We want the Fermi velocity of MoP (WC type) to be 6.59 ×10⁵ m/s, within 0.02 ×10⁵ m/s. The question is which biaxial strain in the (0001) plane gives this. Calculations with r2SCAN in VASP 6.6.1 answer it. The allowed settings are -1.5, -1, -0.5 and 0 %. We cannot run a calculation at any other setting.

The first run is at 0 %. It gives 6.42 ×10⁵ m/s. Step 2. The value from the first run is too low. That run used an end setting, so all remaining settings lie on one side of it. We take −1 % next. The result is 6.73 ×10⁵ m/s. Draw a straight line through the last two results. It meets the target near −0.55 %. We run at −0.5 %, the closest setting. The result is 6.58 ×10⁵ m/s. This value is close enough to the target of 6.59 ×10⁵ m/s. The search stops here.